The question is this. Which of 12 crystals that contain zinc has a band gap of 1.48 eV, within 0.06 eV? The band gap is calculated for one candidate at a time, with PBE+D3(BJ) in SIESTA 5.4.2. Each structure had first been relaxed with a different method, PBE. Below, the candidates appear with their known mean atomic mass.

```
candidate	mean atomic mass (u)
Zn2SeS (P3m1)	60
Zn4CdTeS4 (R3m)	63
MgZnSe2 (P6_3mc)	62
ZnCd2Te3 (I-4m2)	112
MgZn4O5 (R-3m)	37
ZnCd2Se3 (I-4m2)	88
Mg2ZnCdO4 (R3m)	36
ZnCdTe2 (R3m)	108
Mg2ZnTe2S (P3m1)	67
ZnSiN2 (Pna2_1)	30
ZnS (R3m)	49
Mg2Zn2TeS3 (Pmm2)	50
```

Earlier results suggest a rule that holds for crystals that contain zinc. Where the mean atomic mass is higher, the band gap is mostly smaller. We follow this rule in choosing candidates.

The search starts with Mg2Zn2TeS3, which gives 1.16 eV.

The value is too low. A lower mean atomic mass is called for, so MgZn4O5 comes next (37 u). The result is 1.34 eV.

This is too low. The next candidate should have a lower mean atomic mass. We take ZnSiN2, with a mean atomic mass of 30 u. It gives 3.37 eV.

Drawing a straight line through the last two points, we expect the target at a mean atomic mass of roughly 37 u. We take Mg2ZnCdO4 (36 u), the nearest remaining. The result is 1.41 eV.

The search ends here without a match. The results so far, together with the rule that guided the search, place the wanted crystal at a mean atomic mass between 30 u and 36 u. None of the untried candidates lies in that range. The closest result was that of Mg2ZnCdO4, at 1.41 eV.